This memo tracks a search through 15 crystals that contain indium for a longitudinal speed of sound of 3.038 km/s, within 0.200 km/s. Each candidate is run separately with PET-OMat-S+D3(BJ) in UPET 0.3.1.

We already have the volume per atom of every candidate from earlier calculations. The table sums it up.

| candidate | volume per atom (Å³) |
|---|---|
| MgInSiN3 (Cc) | 12.075 |
| GaInP2 (P3m1) | 22.852 |
| YAlInN3 (P2_1) | 14.227 |
| Al2InSbAs2 (Imm2) | 26.408 |
| NaIn2AgSe4 (I-4) | 28.923 |
| GaIn4AsP4 (Cm) | 24.926 |
| In5AsP4 (Imm2) | 26.136 |
| In4BSb3As2 (Cm) | 28.403 |
| Ga5InAs6 (P3m1) | 23.870 |
| InAlN2 (P3m1) | 12.965 |
| ScAlIn2N4 (R3m) | 11.213 |
| In2BN3 (Cmc2_1) | 11.439 |
| AlGaInSb2As (Pm) | 28.761 |
| In4SeC2S (I-4) | 21.365 |
| AlInBi2 (P-4m2) | 35.307 |

The choice is guided by earlier results for crystals that contain indium, where a larger volume per atom usually came with a lower longitudinal speed of sound. Starting with GaInP2, we get a longitudinal speed of sound of 5.178 km/s. Above target, so on to AlInBi2, where the volume per atom is larger (35.307 Å³). It gives 3.045 km/s. The search is done, since this crystal is the match. Total: two runs.